## Screening crystals of space group P3m1 by Fermi velocity

This search covers 9 crystals of space group P3m1. The goal is a Fermi velocity of 3.936 ×10⁵ m/s, within 0.090 ×10⁵ m/s. Each candidate is calculated in turn with rSCAN in VASP.

For reference, the table gives the mean nearest-neighbour distance of all candidates. The numbers are from earlier calculations.

```
candidate  mean nearest-neighbour distance (Å)
CaGeCO                                    2.05
WMoSiC                                    2.28
HfMoCN                                    2.21
NbCrCN                                    2.10
TaSn2B                                    2.43
NbWCN                                     2.20
InCuSnBi                                  2.78
ZrHfCN                                    2.32
AlWN2                                     1.89
```

For crystals of space group P3m1, earlier data link mean nearest-neighbour distance and Fermi velocity. A larger mean nearest-neighbour distance mostly comes with a higher Fermi velocity. The search follows this link.

For ZrHfCN, the first candidate, the Fermi velocity is 4.474 ×10⁵ m/s.

The value exceeds the target. The search moves to a smaller mean nearest-neighbour distance. WMoSiC has 2.28 Å and gives 4.624 ×10⁵ m/s.

WMoSiC did not follow the tendency. Its result is further from the target. The mean nearest-neighbour distance is not the whole story, and the search goes on. A crystal with a smaller mean nearest-neighbour distance is required, as the last value is too high. NbWCN, whose mean nearest-neighbour distance is 2.20 Å, yields 3.904 ×10⁵ m/s.

This crystal meets the target. No further candidates were checked.